Using the unnamed code with PBEsol, we search for the thickness of a film with (110) faces that gives GaAlSb2 (I-42d) a surface energy of 0.595 J/m², accepting any result within 0.005 J/m² of this value. Only the settings 4.3, 8.7, 13 and 17.4 Å are admissible in the runs, which means that the search proceeds over these values alone.

At 4.3 Å, the starting point of the search, the result is 0.506 J/m². With the first run placed at the outermost setting and its result below the target, every remaining candidate lies on one side. The next step is 13 Å, and it gives 0.606 J/m².

The results at 4.3 Å and 13 Å lie on opposite sides of the target. We therefore try 8.7 Å, in between, and obtain 0.594 J/m². The result therefore agrees with the target of 0.595 J/m² within the tolerance, and no further runs are needed.